Finding the pressure that gives Ba (bcc) a target volume per atom

The task is to find the pressure that gives Ba (bcc) a volume per atom of 38.1 Å³, to within 1.0 Å³. The runs use PBEsol in VASP 6.6.1. Calculations are available only at the following settings: 0, 1.5, 3, 4.5 and 6 GPa.

The search begins at 1.5 GPa, with a result of 51.0 Å³. The value so far is too high. Since pressure lowers the volume per atom, the next run moves to 4.5 GPa, which gives 41.5 Å³. From the last two runs, a linear estimate gives about 5.6 GPa. The closest available setting, 6 GPa, yields 38.7 Å³. Here the result meets the tolerance, and the search ends.